Searching point defects in crystals that contain nitrogen for a wanted change in volume per atom

I am looking for a crystal among 15 point defects in crystals that contain nitrogen whose change in volume per atom is 1.4 %, within 0.3 %. Each candidate is calculated in turn with PBEsol in Quantum ESPRESSO. For each candidate, the table below lists the distance to the site's neighbours from earlier calculations.

| candidate | crystal structure | defect | mean distance to neighbours (Å) |
|---|---|---|---|
| ScInN2 | P4/mmm | Se-doped, cell of 32 atoms | 2.53 |
| TaNb5N6 | P-6m2 | 6.67% Ti | 2.20 |
| Sc2InN3 | Immm | Al-doped, cell of 30 atoms | 2.15 |
| Ti6CN5 | P2/m | 20% P | 2.35 |
| Ti3VC2N2 | R3m | 25% S | 2.49 |
| Hf2Nb2PC2N | I4/mmm | B-doped, cell of 32 atoms | 2.24 |
| VN | NiAs type | 12.5% O | 2.06 |
| TaNbCN | Pm | 12.5% O | 2.26 |
| W2MoN3 | P-62c | Sn-doped, cell of 36 atoms | 2.39 |
| ZrN | NiAs type | O-doped, cell of 36 atoms | 2.35 |
| HfTiCN | I-4m2 | Bi-doped, cell of 32 atoms | 2.39 |
| Y2Sc2AlN5 | R3m | S-doped, cell of 30 atoms | 2.54 |
| GaInN2 | P3m1 | P-doped, cell of 36 atoms | 2.28 |
| Hf2CN | R-3m | 25% Ti | 2.20 |
| CaGaN | P4/nmm | C-doped, cell of 24 atoms | 1.86 |

Earlier results for point defects in crystals that contain nitrogen show that those with a larger distance to the site's neighbours mostly have a larger change in volume per atom. This guides the choice of the next candidate.

The first candidate is Ti6CN5 with 20% P, and its change in volume per atom comes out as 9.7 %. That is too high, so the next candidate should have a smaller distance to the site's neighbours: C-doped CaGaN, with 1.86 Å. It gives 1.4 %. The search is complete after two runs, since this crystal is the one that was looked for.